# The band gap across crystals that contain magnesium and the search for a target value

Among 9 crystals that contain magnesium, we look for a band gap of 3.9 eV, within 0.1 eV, and run LDA+U in SIESTA on one candidate at a time. The structures come from a prior relaxation with PBEsol. For every candidate, we know the mean atomic mass in advance, as the table shows.

| candidate | structure | mean atomic mass (u) |
|---|---|---|
| Mg4TiSnO8 | P2/m | 28 |
| MgTiO3 | R-3 | 24 |
| MgSiO3 | C2/c | 20 |
| MgGeO3 | C2/c | 29 |
| MgV2O6 | C2/m | 25 |
| MgSO4 | Cmcm | 20 |
| Mg4ZrSnO8 | P2/m | 31 |
| Mg4GeSnO8 | P2/m | 30 |
| Mg2TiSnO6 | R3 | 31 |

The search draws on earlier results for crystals that contain magnesium, in which the band gap is mostly smaller where the mean atomic mass is higher.

1. Our first calculation, on MgGeO3, returns 2.5 eV.
2. The result falls short of the target. We therefore pick MgTiO3, whose mean atomic mass is lower at 24 u, and obtain 3.9 eV.

This crystal is the one the search looks for, so it ends here.